To find a crystal among 14 crystals that contain antimony with a minimum direct gap of 3.0 eV, within 0.1 eV, the candidates were calculated one by one with LAK, using VASP.

For each candidate, the formation energy from earlier calculations is collected in the table below.

```
candidate      structure  formation energy (eV/atom)
SbO2                C2/c                     -1.6739
K4CdSb2             R-3m                     -0.5424
Al3Sb2As            P3m1                     -0.3143
Sr3SbN             Pm-3m                     -1.0200
Al3InSbAs3          Ima2                     -0.4306
InBSbP              P3m1                      0.0256
Li3SbS4            I-43m                     -0.8869
Ba2BiSbO6           C2/m                     -2.3359
NbIn2SbO8             P2                     -2.2362
TaRuSb      half-Heusler                     -0.4817
Na3SbS4            I-43m                     -0.9863
TlSbO3               R-3                     -1.5822
Ca2BiSbO6           C2/m                     -2.3085
Cs2AgSbBr6         Fm-3m                     -1.4120
```

Among crystals that contain antimony, earlier results had shown that a higher formation energy was mostly accompanied by a smaller minimum direct gap. I used this to choose the next candidate. The search began with Li3SbS4, which gave 2.7 eV. To bring the value up, the search moved to a lower formation energy: Sr3SbN, with -1.0200 eV/atom, gave 0.5 eV. With Sr3SbN, the value moved further from the target, against expectation. This indicated that other factors besides the formation energy played a part, and the search continued. As the result lay below the target, Ba2BiSbO6 was taken next for its lower formation energy of -2.3359 eV/atom, and it gave 3.6 eV. A straight line through the last two results placed the target at a formation energy of about -2.0812 eV/atom. Of the remaining candidates, NbIn2SbO8 came nearest, with -2.2362 eV/atom, and gave 3.2 eV. This was too high, so a crystal with a higher formation energy was tried next: SbO2, with a formation energy of -1.6739 eV/atom. It gave 3.0 eV. This crystal met the target within the tolerance, which concluded the search after five runs.